**Finding the thickness of a hydrogen-capped film with (10-11) faces that gives Si (P6_3/mmc) a chosen electron affinity**

Let us ask at what thickness of a hydrogen-capped film with (10-11) faces the electron affinity of Si (P6_3/mmc) equals 3.972 eV, allowing a tolerance of 0.010 eV. The answer comes from calculations with LDA, made in GPAW 26.7.0. The structures used here are not relaxed with the present method but had been relaxed earlier with HSE06. Calculations are available only at the following settings: 4.4, 7.3, 10.3 and 13.2 Å.

The first run, at 7.3 Å, gives 3.886 eV. This is too low, and a single run does not tell us in which direction to move, so a second run is made at 13.2 Å. It gives 4.008 eV. Since the target falls between the results at 7.3 Å and 13.2 Å, we choose 10.3 Å, which lies between them, and obtain 3.971 eV. The result meets the target of 3.972 eV within the tolerance, which ends the search after three runs.